### Finding a target transverse speed of sound among crystals of three elements

Among 12 crystals of three elements, we look for a transverse speed of sound of 4.26 km/s. A deviation of up to 0.10 km/s is accepted. Candidates are calculated one by one with PBEsol, using GPAW.

We already know the volume per atom of every candidate from earlier calculations. Here they are.

```
candidate                  volume per atom (Å³)
ZrHf3N4 (Pm-3m)                            11.5
GeC3O8 (C2)                                 8.8
SiGe3Sn2 (P3m1)                            26.0
Si2GeO6 (Cm)                                8.8
FeSeS (P2/m)                               14.6
LaTlSe2 (R-3m)                             30.7
LiAsSe2 (P4/mmm)                           19.2
Mo2SiGe3 (Amm2)                            14.5
Ca2PCl (R-3m)                              24.6
ScTi2B6 (R-3m)                              8.8
SrSnO3 (cubic perovskite)                  13.3
Hg4Se3S (P3m1)                             28.2
```

We use a trend from earlier results. In crystals of three elements, the transverse speed of sound is mostly lower when the volume per atom is larger.

We start with Hg4Se3S. The result is 1.33 km/s. Since the result is too low, we choose a crystal with a smaller volume per atom. This is Mo2SiGe3, at 14.5 Å³. Its result is 4.33 km/s. So the search ends with this crystal, close enough to 4.26 km/s.